# Search among films with (11-20) faces for a target surface energy

Among 12 films with (11-20) faces, we look for one with a surface energy of 1.067 J/m² within 0.080 J/m². The surface energy is calculated for one candidate at a time with PBEsol in GPAW 26.7.0.

The table below gives the mean nearest-neighbour distance of each candidate. All values come from earlier calculations.

<table>
<tr><th>candidate</th><th>crystal structure</th><th>film</th><th>mean nearest-neighbour distance (Å)</th></tr>
<tr><td>GaInBAs3(11-20)</td><td>P3m1</td><td>3.9 Å</td><td>2.242</td></tr>
<tr><td>Cd2AsCl(11-20)</td><td>R3m</td><td>6.6 Å</td><td>2.513</td></tr>
<tr><td>S(11-20)</td><td>Pm-3m</td><td>16.0 Å</td><td>2.450</td></tr>
<tr><td>Si2PbC3(11-20)</td><td>P3m1</td><td>8.2 Å</td><td>1.868</td></tr>
<tr><td>ZnCdTe2(11-20)</td><td>P3m1</td><td>8.8 Å</td><td>2.633</td></tr>
<tr><td>TiMoC2(11-20)</td><td>R-3m</td><td>9.1 Å</td><td>2.088</td></tr>
<tr><td>Si2GeC(11-20)</td><td>R3m</td><td>6.7 Å</td><td>2.006</td></tr>
<tr><td>WSiC2(11-20)</td><td>R3m</td><td>6.2 Å</td><td>1.879</td></tr>
<tr><td>LuYO3(11-20)</td><td>P6_3/mmc</td><td>3.6 Å</td><td>2.094</td></tr>
<tr><td>AlGa2As2P(11-20)</td><td>P3m1</td><td>10.0 Å</td><td>2.400</td></tr>
<tr><td>VAlC2(11-20)</td><td>R3m</td><td>8.1 Å</td><td>1.868</td></tr>
<tr><td>Al2Ga2InAs5(11-20)</td><td>R3m</td><td>8.1 Å</td><td>2.463</td></tr>
</table>

Among films with (11-20) faces, a larger mean nearest-neighbour distance mostly goes with a lower surface energy. This is known from earlier results. We use it to choose the next candidate.

Starting with Al2Ga2InAs5(11-20), the result is 0.660 J/m². This result is too low, so the next candidate should have a smaller mean nearest-neighbour distance. It is GaInBAs3(11-20), with a mean nearest-neighbour distance of 2.242 Å, and gives 0.333 J/m². The rule of thumb fails for GaInBAs3(11-20), whose result moved away from the target. The mean nearest-neighbour distance does not account for everything. Since the value is too low, TiMoC2(11-20) is taken next for its smaller mean nearest-neighbour distance of 2.088 Å. The result is 3.219 J/m². The result is above the target. A larger mean nearest-neighbour distance is chosen next: LuYO3(11-20), with 2.094 Å, which gives 1.081 J/m². The crystal therefore meets the target. No further candidates were examined.